### Finding the strain along [1-100] under uniaxial stress that gives MoN (NiAs type) the uniaxial stress we want

We now use Quantum ESPRESSO and PBE to find out at what strain along [1-100] under uniaxial stress the uniaxial stress of MoN (NiAs type) comes to 4.7 GPa, allowing a tolerance of 0.9 GPa. Only the following settings are available for the runs: -2, -1, +1 and +2 %.

A first run at -2 % returns -9.9 GPa.

So far the value is too low. Since more stretching needs more tensile stress, the next setting to try is +1 %, which gives 4.5 GPa. This is near enough to 4.7 GPa, so we stop after two runs.